**Adjusting the biaxial strain in the (11-20) plane until ZrMoN2 (P-3m1) has the required density**

The question is which biaxial strain in the (11-20) plane gives ZrMoN2 (P-3m1) a density of 8.380 g/cm³, to within 0.020 g/cm³. I answered it with PBEsol calculations in VASP 6.6.1. Runs are only available at -1.5, 0, +1.5 and +3 %.

First run at 0 %, result 8.229 g/cm³.

The value is too low, and since stretching a crystal usually lowers its density, the next run uses -1.5 %. It gives 8.382 g/cm³. Close enough to 8.380 g/cm³, so that ends the search after two runs.